Calculations with PBEsol, performed in VASP, were used to establish at which biaxial strain in the (001) plane the maximum zone-centre phonon frequency without LO shift of LaH2 (fluorite) came to 956.7 cm⁻¹ within a tolerance of 1.0 cm⁻¹. Only the settings 0, +1, +2 and +3 % were accessible to the calculations.

At +2 %, the initial calculation yielded 948.7 cm⁻¹. The result fell short of the target. With only one run, the direction of change was not yet known, so a further run was made at 0 %, which gave 963.5 cm⁻¹. The last two results, joined by a straight line, pointed to roughly +0.9 %. Since +1 % was the nearest available setting, the run was made there, giving 957.0 cm⁻¹. The value was within the tolerance, so the search concluded after three runs.

All runs from the preceding account are collected in the table below, in chronological order.

```
strain (%),"max. phonon at Γ, no LO shift (cm⁻¹)"
2,948.7
0,963.5
1,957.0
```